The question here is at which strain along [100] under uniaxial stress the mean nearest-neighbour distance of TaWMo (Fmm2) reaches 2.758 Å, within 0.001 Å. Calculations with PBE in SIESTA 5.4.2 answer it. Since the calculations can only be done at -3, -1.5, 0, +1.5 and +3 %, the question really comes down to which of these settings gets closest.

A first run at 0 % gives 2.744 Å. The current result is too low, and stretching a crystal usually moves its atoms apart. Putting those two together, the next setting to try was +3 %. It gave 2.759 Å. This is close enough to the target of 2.758 Å, and the search ends after two runs.